Among 12 crystals that contain oxygen, one with a density of 10.83 g/cm³, within 0.20 g/cm³, is wanted. The calculations are done with r2SCAN in VASP, candidate by candidate. Before the search begins, the mean atomic mass is known for every candidate. The table lists these values.

| candidate | structure | mean atomic mass (u) |
|---|---|---|
| Mg2In2O5 | P6_3/mmc | 39.80 |
| Y4HfGe3O14 | R-3m | 44.36 |
| Hf2N2O | P2/c | 80.20 |
| NaO | P4_2/mmc | 19.49 |
| SrMgZrSnO6 | I-4 | 41.79 |
| BaSrZrTiO6 | P4_2/mmc | 46.00 |
| MgIn2O4 | I4/mmm | 45.42 |
| LuScTi2O7 | C2/c | 38.88 |
| Zn2PdPtO4 | R-3m | 62.03 |
| CaHgC2O6 | R-3 | 36.07 |
| FeCO3 | R-3c | 23.17 |
| CuBiTeO | P4/nmm | 104.03 |

For crystals that contain oxygen, a higher mean atomic mass has mostly gone together with a higher density in earlier results, and this helps us decide which candidate to try.

1. The first candidate is MgIn2O4, with a density of 6.58 g/cm³.
2. The value lies below the target. We therefore choose a crystal with a higher mean atomic mass, namely Hf2N2O (80.20 u), which gives 10.76 g/cm³.

That is close enough to 10.83 g/cm³, and the search among the crystals is complete.